### Which of the crystals of space group Imm2 that contain nitrogen meets the volume per atom requirement

Which of 12 crystals of space group Imm2 that contain nitrogen has a volume per atom of 9.00 Å³, within 0.30 Å³? To answer this, the volume per atom is calculated with PBE in VASP for one candidate after another. Below is a table of the candidates and their known mean atomic mass.

```
candidate  mean atomic mass (u)
In3PN2                    67.24
AlN                       20.49
B3As2N                    32.71
PN                        22.49
RhN                       58.46
Ga3P2N                    47.52
AlGa2N3                   34.74
ZnGe2N4                   38.10
MgSi4N2                   23.52
Al2InN3                   35.13
Al2BN3                    17.80
Al3As2N                   40.80
```

For crystals of space group Imm2 that contain nitrogen, earlier results indicate that the volume per atom is mostly larger where the mean atomic mass is higher. The choice of candidates follows this trend.

The first candidate is ZnGe2N4, and its volume per atom comes out at 11.59 Å³.

This is too high, so the next candidate has a lower mean atomic mass: PN, whose mean atomic mass is 22.49 u. It gives 12.45 Å³.

Contrary to the rule of thumb, PN moved the result further from the target. This shows that the mean atomic mass is not all that matters. We continue. Since the value is too high, the next choice is Al2BN3, with a lower mean atomic mass of 17.80 u. The result is 8.99 Å³.

With this result, the search for a crystal near 9.00 Å³ is complete.